Which of 14 crystals of space group P4/mmm that contain silver has a density of 9.3 g/cm³, within 0.3 g/cm³? We calculate the density for one candidate at a time, with PBE in VASP. The mean atomic mass is already known for every candidate. The table lists it.

| candidate | mean atomic mass (u) |
|---|---|
| Al2CoAg | 55 |
| La2MgCdAg4 | 106 |
| NiAg | 83 |
| TiAg3 | 93 |
| GaAgRe2 | 138 |
| InAgRe2 | 149 |
| LaHf2AgO6 | 70 |
| AgRh3 | 104 |
| AlAgRe2 | 127 |
| LaTi2AgO6 | 44 |
| ZnTlAg6 | 115 |
| LiAgCl2 | 46 |
| CoCu2Ag | 73 |
| Zn5Ni4Ag | 67 |

For crystals of space group P4/mmm that contain silver, earlier results link mean atomic mass and density. Where the mean atomic mass is higher, the density is mostly higher too. This helps us pick candidates.

We start with NiAg. The result is 9.7 g/cm³.

The result is too high. A crystal with a lower mean atomic mass should help. We choose CoCu2Ag, at 73 u, and get 9.2 g/cm³.

With this crystal the search is complete.